## Locating a target band gap among crystals that contain titanium

A band gap of 2.126 eV, within 0.090 eV, is sought among 8 crystals that contain titanium, calculating the candidates one by one with r2SCAN+SOC in VASP 6.6.1. Earlier calculations supply the mean nearest-neighbour distance of the candidates, which the table below collects.

```
candidate,mean nearest-neighbour distance (Å)
HfTi4CN4 (R3m),2.1494
PbTiO3 (cubic perovskite),2.1266
TiN (rock salt),2.1202
TiPtGe (half-Heusler),2.5751
CaTiO3 (P4mm),1.9955
BaTiO3 (P4mm),2.0961
PbTiO3 (P4mm),1.9925
TiO2 (fluorite),2.0788
```

The choice is guided by earlier results for crystals that contain titanium, in which the band gap is mostly smaller where the mean nearest-neighbour distance is larger.

Starting with TiO2, the result is 1.480 eV. Since the result is too low, PbTiO3 (P4mm) is taken next, with its smaller mean nearest-neighbour distance of 1.9925 Å. It gives 2.103 eV. This crystal is therefore the one sought, found after two runs.